Search over thickness of a film with (001) faces for a chosen band gap of GeO2 (P4_12_12)

For GeO2 (P4_12_12), the thickness of a film with (001) faces that gives a band gap of 2.087 eV, within 0.006 eV, is sought with PBEsol calculations in the unnamed code. Available settings for runs: 7.2, 10.8, 14.4 and 18 Å, and none in between.

A first calculation at 7.2 Å yields 2.200 eV. The first run used the extreme setting and gave a value that is too high, so only settings on one side remain. The next is 10.8 Å, which gives 2.142 eV. The step helped but fell short. A run further on, at 14.4 Å, yields 2.106 eV. Going further in the same direction, to 18 Å, gives 2.086 eV. The result lies within tolerance, and the search is complete after four runs.